Search of films with (001) faces for a given electron affinity

Which of 12 films with (001) faces has an electron affinity of 1.42 eV, within 0.10 eV? The electron affinity is calculated with HSE06@PBE in GPAW 26.7.0, one candidate at a time. The structures used here are those relaxed with PBEsol.

Values of band gap for the candidates, taken from earlier calculations:

```
candidate,crystal structure,film,band gap (eV)
NaH(001),rock salt,21.6 Å,4.10
BaZrS3(001),Pnma,6.9 Å,2.81
Na2CdSnS4(001),I-42m,6.6 Å,1.45
NaCl(001),rock salt,11.2 Å,6.37
Li2HIO(001),Pnma,6.5 Å,4.91
CaMgO4(001),P2_1/c,5.2 Å,4.96
SiGe7(001),C2/m,"8.0 Å, H-capped",1.74
PbSe(001),rock salt,18.3 Å,1.04
TeO2(001),P4_32_12,9.3 Å,3.83
ZnO(001),rock salt,4.3 Å,2.53
LiAlO2(001),P4_12_12,4.7 Å,5.12
KI(001),rock salt,10.5 Å,4.94
```

Earlier results for films with (001) faces show that a larger band gap mostly goes with a smaller electron affinity. This guides the choice among the candidates.

1. Na2CdSnS4(001) comes first and gives 5.66 eV.
2. Too high, hence a larger band gap. NaCl(001), at 6.37 eV, gives 1.36 eV.

This crystal meets the target 1.42 eV within the tolerance and ends the search after two runs.